**Finding the strain along [001] under uniaxial stress that gives AlCuTe2 (I-42d) the minimum direct gap we want**

Our task is to find the strain along [001] under uniaxial stress at which AlCuTe2 (I-42d) has a minimum direct gap of 2.31 eV, within 0.01 eV. We shall do this by running TASK calculations in VASP. The crystal structures used here had already been relaxed with HSE06, which is a different method. Only the following settings are available for the runs: -2.25, -1.5, -0.75 and 0 %.

A first run at 0 % returns 2.39 eV.

Our first run sat at one end of the range of settings, and the value it gave was too high. The only way forward is towards the other end, so we try -0.75 % next and obtain 2.33 eV.

We are getting closer, but not yet there. Going further, to -1.5 %, gives 2.28 eV.

So no available setting is close enough. The target of 2.31 eV lies between the results of the neighbouring settings -1.5 % and -0.75 %, both outside the tolerance. We report -0.75 % as the closest, with 2.33 eV, and note that a straight line between the two results reaches the target at about -1.05 %.